The aim is to find, among 11 zinc-doped crystals, one whose change in volume per atom equals 0.68 % within 0.06 %. Candidates are calculated one at a time with r2SCAN, using the unnamed code.

Values of distance to the site's neighbours for all candidates, known from earlier calculations, are collected in the table below.

| candidate | crystal structure | defect | mean distance to neighbours (Å) |
|---|---|---|---|
| Ga3In2Sb5 | C2 | Zn-doped, cell of 30 atoms | 2.6310 |
| Al8SbAs7 | C2 | Zn-doped, cell of 32 atoms | 2.4914 |
| LaOs4As12 | Im-3 | Zn-doped, cell of 34 atoms | 2.6335 |
| Sc4Al2GaInN8 | P2/m | Zn-doped, cell of 32 atoms | 2.2346 |
| MgAl2O4 | Cmcm | Zn-doped, cell of 70 atoms | 2.0236 |
| LiIn3 | Cu3Au type | Zn-doped, cell of 32 atoms | 3.0968 |
| AlGaB4N6 | Cm | Zn-doped, cell of 72 atoms | 1.8763 |
| Ti2Ga | P6_3/mmc | Zn-doped, cell of 36 atoms | 2.8093 |
| SiO2 | P4_12_12 | Zn-doped, cell of 24 atoms | 1.8737 |
| Ge | P6_3/mmc | Zn-doped, cell of 32 atoms | 2.4276 |
| La3Co4Sn13 | Pm-3n | Zn-doped, cell of 40 atoms | 3.2461 |

Earlier results for zinc-doped crystals link a larger distance to the site's neighbours to a smaller change in volume per atom in most cases, and the candidates are chosen accordingly. We start with Zn-doped Ti2Ga, which gives 0.00 %. Since the result falls short of the target, the next candidate has a smaller distance to the site's neighbours. This is Zn-doped Ge (2.4276 Å), which gives -0.10 %. With Zn-doped Ge, the result departs further from the target, contrary to expectation. Factors other than the distance to the site's neighbours therefore matter, and we continue. Being below the target, the result calls for a smaller distance to the site's neighbours. The next candidate, Zn-doped MgAl2O4 at 2.0236 Å, gives 0.72 %. With a result matching 0.68 %, this crystal is the one sought, identified after three runs.